To find out which share of Hf replaced by Zr brought the lattice parameter b of Hf3Se2S4 (C2/m) to 3.670 Å (within 0.001 Å), I did a series of calculations in UPET 0.3.1 with PET-OMat-S+D3(BJ). Runs were possible at 0, 33.3, 66.7 and 100 % and at no other settings.

The first run, at 33.3 %, gave 3.654 Å. The result fell short of the target, and I did not yet know which way to go, so I ran 66.7 % next to find out. It gave 3.659 Å. Still not far enough, though the direction was right, so I continued to 100 %. That gave 3.670 Å. Since that was close enough to 3.670 Å, no further runs were needed.